Selection by net spin moment per atom from crystals of space group P-62m

The search covers 8 crystals of space group P-62m. Net spin moment per atom is calculated successively with r2SCAN in the unnamed plane-wave code until a value within 0.040 μB of 0.565 μB is found. Structure relaxation was carried out with PBEsol prior to the calculations reported here. Table: density of states near the Fermi level per candidate, from earlier calculations.

```
candidate,DOS within 0.2 eV of the Fermi level (states/eV per atom)
HfMnGe,0.33
Mn2P,0.63
VFeGe,0.56
NdCdPd,1.31
CrFeGe,1.11
SmCdPd,1.85
TaFeGe,0.65
FeMoGe,0.65
```

Among crystals of space group P-62m, a higher density of states near the Fermi level has mostly gone with a larger net spin moment per atom in earlier results, and the search uses this. The search starts with SmCdPd, which gives 1.984 μB. Since the value is above the target, VFeGe is chosen for its lower density of states near the Fermi level (0.56 states/eV per atom). Result: 0.546 μB. This crystal is the one that was looked for.